# Searching crystals that contain selenium for a target effective hole mass

We look for a crystal with an effective hole mass of 0.461 mₑ, give or take 0.020 mₑ, among 15 crystals that contain selenium. Each candidate is calculated in turn with r2SCAN+D3(BJ) in GPAW.

Earlier calculations provide the minimum direct gap of every candidate, as summarized in the following table.

| candidate | minimum direct gap (eV) |
|---|---|
| Hf3Se5S (R3) | 1.572 |
| Ga4SeS3 (Cm) | 1.845 |
| Ga2InTeSe2 (Cm) | 0.904 |
| W2MoSe2S4 (Cm) | 1.508 |
| GeSn2Se6 (P-31m) | 1.033 |
| WSeS (Pm) | 1.355 |
| WMo3Se2S6 (Pm) | 1.548 |
| SrSe (rock salt) | 3.239 |
| GaInSeS (R3m) | 1.315 |
| WMoSe3S (P2_1/m) | 1.453 |
| MoSe2 (P6_3/mmc) | 1.485 |
| SbSeI (Pnma) | 1.718 |
| W2MoSe3S3 (Cm) | 1.641 |
| Bi2Se3 (R-3m) | 0.589 |
| Ga2TeSe (P-3m1) | 0.984 |

Among crystals that contain selenium, a larger minimum direct gap mostly goes with a larger effective hole mass, according to earlier results. This guided which candidate to try next. Our first candidate, Ga4SeS3, gives an effective hole mass of 0.416 mₑ. To bring the value up, we take SrSe, which has a larger minimum direct gap (3.239 eV). This gives 0.468 mₑ. Since this crystal meets the target, we stop here.